### The share of O replaced by S at which BeO (P4_2/mnm) reaches a target refractive index at 193 nm

We look for the share of O replaced by S at which the refractive index at 193 nm of BeO (P4_2/mnm) reaches 3.15 within 0.05, and answer this with HSE06 calculations in VASP. The available settings are 0, 25, 87.5 and 100 %, and no others.

The first run, at 100 %, gives 3.28.

A first result above the target at the outermost setting leaves only one direction open. The search therefore turns to 25 % and finds 2.15.

From a linear estimate through the last two runs, the target lies at about 91 %. The closest setting we can use is 87.5 %, which gives 3.15.

With this value inside the tolerance, no further run is needed.